## The linear thermal expansion coefficient at 300 K of crystals of space group R-3: selection of a crystal with the wanted value

The linear thermal expansion coefficient at 300 K is calculated with PET-OMAD-S in UPET for one candidate at a time, until one of 13 crystals of space group R-3 gives 43.10 ×10⁻⁶/K within 0.70 ×10⁻⁶/K. Earlier calculations give the following values of bulk modulus for the candidates.

| candidate | bulk modulus (GPa) |
|---|---|
| MgSnO3 | 148.31 |
| CdSnF6 | 14.75 |
| ZrCdO3 | 145.08 |
| PdPt2Te6 | 73.03 |
| MgPdF6 | 33.02 |
| ZnGeO3 | 180.48 |
| MgSiO3 | 196.65 |
| MgGeO3 | 173.75 |
| CaMgC2O6 | 92.98 |
| MgSiS3 | 84.84 |
| PdPt3As8 | 135.62 |
| MgTiSe3 | 61.97 |
| MgGeSe3 | 60.91 |

In choosing among the candidates, use is made of the observation that, for crystals of space group R-3, a higher bulk modulus mostly goes with a smaller linear thermal expansion coefficient at 300 K.

1. For MgGeSe3, the first candidate, the linear thermal expansion coefficient at 300 K comes out as 10.94 ×10⁻⁶/K.
2. The result is too low. CdSnF6, whose bulk modulus is lower at 14.75 GPa, follows and gives 43.38 ×10⁻⁶/K.

The search among the crystals ends here, since this one fulfils the condition.